My target is a band gap of 5.5 eV for CsMgCl3 (R-3m), with a tolerance of 0.1 eV. I vary the share of Cl replaced by Br and calculate each setting with r2SCAN in VASP. I have set up calculations at 0, 11.1, 55.6, 77.8 and 100 % only. Settings between these values are not possible.

At 0 % I get 5.8 eV. Since the first value, taken at one end of the available settings, was too high, the remaining candidates all lie on a single side. Next comes 55.6 %, and it gives 4.9 eV.

On a linear estimate through the last two runs, the target lies at about 19 %. I used 11.1 %, the nearest available, and obtained 5.5 eV. Since this is within the tolerance, no further runs were needed.